Which of these 10 crystals of space group P2_1/m has a volume per atom of 10.8 Å³, within 0.3 Å³? To answer that, the candidates were calculated one at a time with MACE-MPA-0+D3(BJ) in MACE 0.3.16. For each candidate, the mean atomic mass is already known, as listed below.

| candidate | mean atomic mass (u) |
|---|---|
| MoSe2 | 84.6 |
| HfGeO4 | 52.5 |
| HfSnO4 | 60.2 |
| Lu2Si2O7 | 47.1 |
| HfTiN2Cl2 | 54.2 |
| Nb2O5 | 38.0 |
| ZrTiO4 | 33.8 |
| Si2GeN4 | 26.4 |
| SrSO3 | 33.5 |
| ZnPbO2 | 76.1 |

A helpful pattern from earlier work on crystals of space group P2_1/m is that those with a higher mean atomic mass mostly have a larger volume per atom. We can use that to decide which candidate to try.

1. The search begins with MoSe2. Its volume per atom is 20.2 Å³.
2. The result is above the target. I therefore moved to a crystal with a lower mean atomic mass, namely SrSO3 (33.5 u), which gives 14.7 Å³.
3. That is too high, so the next candidate should have a lower mean atomic mass: Si2GeN4, with a mean atomic mass of 26.4 u. It gives 11.1 Å³.

That is close enough to 10.8 Å³, so the search stops with this crystal.